The question here is at which pressure the density of NaBr (rock salt) reaches 3.76 g/cm³, within 0.04 g/cm³. We answer it with PBE calculations in Quantum ESPRESSO. Keep in mind that calculations can be run only at 0, 2, 4, 6 and 8 GPa, so the answer has to be one of these settings.

The search begins at 0 GPa, with a result of 3.10 g/cm³.

The result so far is too low, and pressure raises the density. On that basis the search continues with 2 GPa, which returns 3.37 g/cm³.

A straight line through the last two runs reaches the target at about 4.9 GPa. The nearest available setting is 4 GPa, which gives 3.59 g/cm³.

From the last two runs, a linear estimate gives about 5.5 GPa. At 6 GPa, the nearest available setting, the result is 3.77 g/cm³.

Since this is within the tolerance, we stop here.